### Selecting from crystals of space group P-6m2 by bulk modulus

This search goes through 10 crystals of space group P-6m2 to find a bulk modulus of 98.2 GPa, within 5.0 GPa. One candidate is calculated at a time, using PET-MAD-S 1.6 in UPET.

Known values of the mean nearest-neighbour distance, from earlier calculations, are listed for each candidate below.

| candidate | mean nearest-neighbour distance (Å) |
|---|---|
| TiNbAlC | 2.31 |
| Mo2SbP | 2.53 |
| Ba2Na2CS | 2.83 |
| Zn2In3Ag3 | 2.84 |
| Sr2TlAsI2 | 3.32 |
| Ba2Cu2CS | 2.51 |
| TiAl2Cu | 2.63 |
| CuAg2Sn | 2.77 |
| Ba2Ag2CS | 2.71 |
| HfMo3N4 | 2.17 |

For crystals of space group P-6m2, earlier results show that the bulk modulus is mostly lower where the mean nearest-neighbour distance is larger. This helps in choosing which candidate to try.

The search starts with Ba2Na2CS, which gives 34.4 GPa.

Since the value is too low, Mo2SbP is chosen next for its smaller mean nearest-neighbour distance, 2.53 Å. It gives 168.3 GPa.

A linear estimate through the last two points gives a mean nearest-neighbour distance of about 2.69 Å. The nearest candidate still untried is Ba2Ag2CS, at 2.71 Å, and it gives 36.0 GPa.

A straight line through the last two results reaches the target at a mean nearest-neighbour distance near 2.63 Å. Next is TiAl2Cu, closest at 2.63 Å, which gives 100.2 GPa.

That settles it: this is the crystal that was looked for.